Our question is this: which biaxial strain in the (10-10) plane brings the volume per atom of PtS2 (CdI2 type) to 19.72 Å³, to within 0.09 Å³? To find out, we run calculations with optB88-vdW in CP2K. For this question, the runs are limited to -3, -1.5, 0, +1.5 and +3 %. Other settings cannot be computed here.

At 0 %, the first calculation gives 19.13 Å³.
So far the value is too low. Here some physics helps: stretching a crystal usually gives it more volume. Following that, we try +3 % and get 20.01 Å³.
Following a straight line through the last two runs, the target should be at about +2.0 %. So we try +1.5 %, the nearest available setting, and get 19.56 Å³.
Between +1.5 % and +3 % there are no other settings to try, and the target of 19.72 Å³ falls between their results. Neither result is within the tolerance, though. The best we have is +1.5 %, at 19.56 Å³. A straight-line estimate puts the target at about +2.0 %.